### Search over share of S replaced by Se for a target bulk modulus of Cu2HgSiS4 (I-42m)

To find the share of S replaced by Se giving Cu2HgSiS4 (I-42m) a bulk modulus of 72 GPa (tolerance 1 GPa), a series of PBEsol calculations was run in the unnamed plane-wave code. Runs are limited to 0, 25, 50, 75 and 100 %.

A first calculation at 50 % yields 76 GPa. The value lies above the target. To fix the direction, a further run at 100 % is made. It gives 69 GPa. The linear estimate is 79 %. The next run is therefore at 75 %, and it gives 72 GPa. The deviation from the target is within the tolerance, which ends the search.